Which of 10 crystals of space group R3 has a maximum zone-centre phonon frequency without LO shift of 499.80 cm⁻¹, within 5.00 cm⁻¹? The maximum zone-centre phonon frequency without LO shift is calculated with SevenNet-0 in SevenNet 0.13.0, one candidate at a time. Earlier calculations give the following values of mean nearest-neighbour distance for the candidates.

```json
[
  {"candidate": "ZrTiZn2O6", "mean nearest-neighbour distance (Å)": 1.94},
  {"candidate": "Li7HfO6", "mean nearest-neighbour distance (Å)": 1.96},
  {"candidate": "Y3GaO6", "mean nearest-neighbour distance (Å)": 2.12},
  {"candidate": "MgZnSn2O6", "mean nearest-neighbour distance (Å)": 2.06},
  {"candidate": "ScGa2InO6", "mean nearest-neighbour distance (Å)": 1.98},
  {"candidate": "La5YO9", "mean nearest-neighbour distance (Å)": 2.38},
  {"candidate": "Cd2Ge2N3Cl3", "mean nearest-neighbour distance (Å)": 2.15},
  {"candidate": "MgCdSn2O6", "mean nearest-neighbour distance (Å)": 2.09},
  {"candidate": "Sc2AlGaO6", "mean nearest-neighbour distance (Å)": 1.95},
  {"candidate": "ZnHgSn2O6", "mean nearest-neighbour distance (Å)": 2.09}
]
```

Among crystals of space group R3, those with a larger mean nearest-neighbour distance have mostly had a lower maximum zone-centre phonon frequency without LO shift in earlier results, and the search uses this as a guide.

1. The first candidate is ZnHgSn2O6, with a calculated maximum zone-centre phonon frequency without LO shift of 563.58 cm⁻¹.
2. The value lies above the target, so Cd2Ge2N3Cl3, whose mean nearest-neighbour distance is larger at 2.15 Å, is calculated next. It gives 708.92 cm⁻¹.
3. With Cd2Ge2N3Cl3, the result moved away from the target instead of toward it. The mean nearest-neighbour distance evidently does not account for everything, and the search continues. With the result too high, the search turns to a larger mean nearest-neighbour distance. La5YO9, with 2.38 Å, gives 499.71 cm⁻¹.

This lies inside the tolerance, which identifies this crystal as the one sought.